The aim is to find the pressure at which the basal-plane product of resistivity and mean free path of CuPt (R-3m) reaches 6.40 ×10⁻¹⁶ Ω m², within 0.01 ×10⁻¹⁶ Ω m². Calculations with PBE in VASP are used to answer this. All structures used here had first been relaxed with PBEsol. The choice is limited to 0, 5, 10, 15 and 20 GPa, because runs were possible only at these settings.

The first run, at 0 GPa, gives 6.54 ×10⁻¹⁶ Ω m².

With the first run at the limit of the range and its value too high, only the settings on the far side were left to try. 10 GPa came next and gave 6.44 ×10⁻¹⁶ Ω m².

From a straight line through the last two runs, the target should be reached near 14.0 GPa. The run at 15 GPa, the nearest available setting, gives 6.40 ×10⁻¹⁶ Ω m².

This meets the target within the tolerance, which ended the search.